### Searching crystals that contain lanthanum for a target band gap

This search goes through 15 crystals that contain lanthanum one at a time, calculating the band gap with HSE06 in the unnamed plane-wave code, until one reaches 2.553 eV within 0.200 eV.

For each candidate, the volume per atom from earlier calculations is as follows:

| candidate | structure | volume per atom (Å³) |
|---|---|---|
| LaSiO | R-3m | 20.0 |
| La2TiInO6 | R-3 | 13.2 |
| LaZnAuSb2 | P3m1 | 27.9 |
| LaZnAuBi2 | P3m1 | 29.9 |
| La2YO2 | I4/mmm | 29.4 |
| La3LuAl4O12 | Im-3m | 10.5 |
| LaGa3Pt | I4mm | 20.1 |
| LaLuGa2O6 | R32 | 11.3 |
| LaZnAl | P-6m2 | 24.1 |
| La2GaAg3O6 | C2/m | 16.7 |
| La3Sb2S | P-3m1 | 31.4 |
| La2NiO4 | I4/mmm | 13.4 |
| La2CuAu | P4/mmm | 26.1 |
| La2AlInO6 | R-3 | 12.4 |
| LaGe2 | I4_1/amd | 23.9 |

Going by earlier results for crystals that contain lanthanum, candidates with a larger volume per atom should mostly have a smaller band gap, so the choice is made on that basis. The search starts with La2AlInO6, giving 5.935 eV. The result is above the target, so we moved to LaGe2, whose volume per atom is larger at 23.9 Å³. It gives 0.000 eV. Linearly, the target should lie at a volume per atom of about 19.0 Å³. The nearest remaining crystal is LaSiO (20.0 Å³), which gives 0.955 eV. The last two results, taken on a straight line, point to a volume per atom near 13.5 Å³. Next is La2NiO4, closest at 13.4 Å³. It gives 2.629 eV. This is the crystal sought, so the search ends here.